This section determines the pressure at which the band gap of SnO (Cmce) reaches 1.00 eV, within 0.02 eV, using rev-vdW-DF2 calculations in Quantum ESPRESSO. Calculations are available only at the settings 0, 2, 4 and 6 GPa.

At 0 GPa, the initial run gives 1.33 eV.

The value from the first run, made at the end of the available range, is too high. The search accordingly moves to the settings that remain on one side, beginning with 4 GPa, which gives 1.01 eV.

This satisfies the tolerance, which concludes the search.